**Which of the oxygen vacancies comes closest to the wanted defect formation energy**

Which of 9 oxygen vacancies has a defect formation energy of 4.21 eV, within 0.20 eV? To find out, we calculate the defect formation energy for one candidate after another with PBEsol in VASP. Below is the maximum shift of a host atom of every candidate as obtained in earlier calculations.

```
candidate,crystal structure,defect,max. shift of a host atom (Å)
Al2GaInO6,Cm,"O vacancy (next to 1 Al and 2 Ga), cell of 29 atoms",0.247
MgZnSi2O6,R3,"O vacancy (next to 1 Mg and 2 Si), cell of 39 atoms",0.152
Cr3WO8,Cmmm,"O vacancy (site 1 of 3), cell of 23 atoms",0.162
Zr2HfTiO8,I-42m,"O vacancy (4-fold site), cell of 23 atoms",0.230
HfSiGe2O8,Cmmm,"O vacancy (next to 2 Ge and 1 Si), cell of 23 atoms",0.250
Li3Ti8O16,P-4m2,"O vacancy (site 4 of 4), cell of 26 atoms",0.087
GeO2,P3_121,"O vacancy, cell of 26 atoms",0.364
Mg4ZnCdO6,P2/m,"O vacancy (site 3 of 4), cell of 23 atoms",0.033
Ti3PbO8,Cmmm,"O vacancy (next to 1 O, 1 Pb and 2 Ti), cell of 23 atoms",0.840
```

Among oxygen vacancies, a larger maximum shift of a host atom has mostly gone together with a lower defect formation energy in earlier results. We use this to choose the next candidate. For the O vacancy in Li3Ti8O16, the first candidate, the calculation yields 6.12 eV. The target lies below this value. The next crystal should have a larger maximum shift of a host atom, and the O vacancy in HfSiGe2O8, at 0.250 Å, is chosen. Its result is 4.32 eV. This is the crystal we were looking for, so the search ends here, after two runs.